We sought the share of As replaced by P at which the lattice parameter a of TaAs (I4_1md) reaches 3.3605 Å, within 0.0060 Å, using PBEsol calculations in VASP. The calculations are limited to 0, 25, 50, 75 and 100 %.

A first calculation at 0 % yielded 3.4313 Å. The search began at an extreme setting. That run gave a value above the target. All remaining candidates therefore lie on one side. The next run, at 25 %, gives 3.4043 Å. Drawing a straight line through the last two results gives about 66 % for the target. The closest setting available, 75 %, gave 3.3434 Å. A linear estimate from the last two runs places the target near 61 %. We used the nearest available setting, 50 %, and obtained 3.3751 Å. The search ends without a suitable setting. The neighbouring settings 50 % and 75 % bracket the target of 3.3605 Å. Both results lie outside the tolerance. The nearer result is 3.3751 Å, obtained at 50 %. Linear interpolation places the target at about 62 %.